### The biaxial strain in its plane at which TiTaSnS6 (single layer) attains a given film height

Which biaxial strain in its plane brings the film height of TiTaSnS6 (single layer) to 2.71 Å, within 0.01 Å, was established by successive PET-MAD-S 1.6 calculations with UPET. Only the settings 0, +1.2, +2.4 and +3.6 % can be examined, as the runs are restricted to these values.

At 0 %, the initial run yields 2.81 Å.

With the first run placed at one end of the range of settings and its result too high, the remaining candidates all lay on one side, and the following run, at +1.2 %, gave 2.78 Å.

From the last two runs, a linear estimate puts the target at roughly +4.0 %. The closest setting that can be used is +3.6 %, where the value is 2.71 Å.

This lies within the tolerance, and the search ended there.